# Search for a given density of states near the Fermi level among crystals of space group Immm

The question addressed here is which of 13 crystals of space group Immm has a density of states near the Fermi level of 0.88 states/eV per atom, within 0.04 states/eV per atom. The density of states near the Fermi level is calculated for one candidate at a time with r2SCAN in the unnamed code. The mean nearest-neighbour distances of the candidates are known from previous calculations and are given below.

```
candidate,mean nearest-neighbour distance (Å)
TaNbSi2,2.587
Ca2CuO3,2.046
NiCu2,2.486
AuPd2,2.805
PdRh2,2.685
VCu2,2.451
Co2PtSi6,2.321
Ti2TaC3,2.177
Sr2CuO3,2.133
TiNb2N3,2.139
Ba2CuO3,2.195
Rh2Ru,2.652
YCr2B6,1.933
```

Earlier results for crystals of space group Immm show that those with a larger mean nearest-neighbour distance mostly have a higher density of states near the Fermi level, and this tendency guides the choice of candidates.

1. The search begins with Ti2TaC3, for which the calculation gives 0.25 states/eV per atom.
2. This result is too low, so a crystal with a larger mean nearest-neighbour distance is taken next: NiCu2, whose mean nearest-neighbour distance is 2.486 Å. It gives 0.55 states/eV per atom.
3. As the result is too low, PdRh2 is chosen next, its mean nearest-neighbour distance of 2.685 Å being larger. It produces 1.71 states/eV per atom.
4. According to a straight line through the two most recent results, the target corresponds to a mean nearest-neighbour distance of about 2.543 Å. The candidate closest to this value is TaNbSi2, with 2.587 Å, and it produces 0.44 states/eV per atom.
5. A linear estimate based on the last two calculations gives a mean nearest-neighbour distance of approximately 2.621 Å. The search continues with Rh2Ru, whose mean nearest-neighbour distance of 2.652 Å is the nearest available, and obtains 0.90 states/eV per atom.

The result matches the target of 0.88 states/eV per atom, so this crystal is the one sought, found after five runs.